### Search over share of Ge replaced by Si for a target density in MnPdGe (P-62m)

Calculations with LDA in VASP determine at which share of Ge replaced by Si the density of MnPdGe (P-62m) comes to 8.00 g/cm³ within 0.07 g/cm³. The available settings are limited to 0, 33.3, 66.7 and 100 %.

The search begins at 0 %, which gives 9.44 g/cm³. The result at the extreme setting exceeds the target, which leaves settings on a single side. Of these, 66.7 % is the next to run, and it returns 8.42 g/cm³.

The last two runs define a straight line that meets the target at about 94 %. We therefore calculate at 100 %, the nearest option, which gives 7.96 g/cm³. This lies within the tolerance of the target, and the search ends here.